## Strain along [001] under uniaxial stress required for a target density in Zr2HfN3 (C2/m)

For Zr2HfN3 (C2/m), the strain along [001] under uniaxial stress that gives a density of 9.66 g/cm³ within 0.01 g/cm³ is determined with PBEsol, using CP2K 2026.2. Runs are restricted to -3, -2, -1 and 0 %.

The search is started at 0 %, where 9.58 g/cm³ is obtained. The value obtained so far is too low. Since stretching a crystal usually lowers its density, -2 % was run next, and 9.66 g/cm³ was obtained. The result is close enough to 9.66 g/cm³, so the search is ended. In total, two runs were made.